Locating the strain along [0001] under uniaxial stress that yields the required minimum direct gap in Li2NbAsO6 (R3)

At which strain along [0001] under uniaxial stress does the minimum direct gap of Li2NbAsO6 (R3) come to 2.949 eV, within 0.004 eV? Calculations with PBEsol, run in Quantum ESPRESSO, are used to find out. The settings open to calculation are limited to -1.5, 0, +1.5 and +3 %.

A first run at 0 % yields 3.007 eV. This is too high, and a single run does not show which way to move, so a second run is made at −1.5 %. It gives 3.034 eV. A straight line through the last two runs reaches the target at about +3.2 %. The nearest available setting is +3 %, which gives 2.947 eV. This meets the target within the tolerance, so the search is complete after three runs.